We look for the share of Se replaced by Te that gives Ta2W2Se5S3 (P3m1) a density of states near the Fermi level of 0.524 states/eV per atom, to within 0.008 states/eV per atom. Each run is an LDA calculation in VASP. All structures come from an earlier relaxation with rVV10. Only a limited set of settings is available. It consists of 0, 20, 60, 80 and 100 %.

At 0 %, the first run gives 0.374 states/eV per atom.

At the end of the range, the first run gave a value that is too low. That leaves settings on one side only. Next is 20 %, which gives 0.430 states/eV per atom.

The linear estimate from the last two runs is 54 %. Nearest to that is 60 %, which gives 0.497 states/eV per atom.

Draw a straight line through the last two results. It hits the target at about 76 %. We run the nearest setting, 80 %, and get 0.502 states/eV per atom.

Right direction, too short a step. We go on to 100 % and get 0.528 states/eV per atom.

This is within the tolerance. The search ends.

An interpolation between runs suggests exactly 0.524 states/eV per atom at roughly 96.9 %.